In this example, the isotropic strain is sought at which the volume per atom of Nb (bcc) reaches 18.39 Å³, within 0.10 Å³. The question is answered by calculations with PBEsol in the unnamed plane-wave code. Runs are restricted to a fixed set of settings, namely -3, -2.5, -1.5, -1, -0.5, 0, +0.5, +1, +1.5 and +2 %.

To begin with, a calculation is made at 0 %. It gives 17.53 Å³. The result obtained so far is too low. This can be corrected by using the fact that a stretched lattice has more volume per atom. On that basis +0.5 % is chosen, giving 17.79 Å³. By a linear estimate through the last two points, about +1.65 % would be needed. The run is therefore made at +1.5 %, the nearest available setting, and gives 18.33 Å³. The difference from the target, 18.39 Å³, is now within the tolerance, so the search can be ended.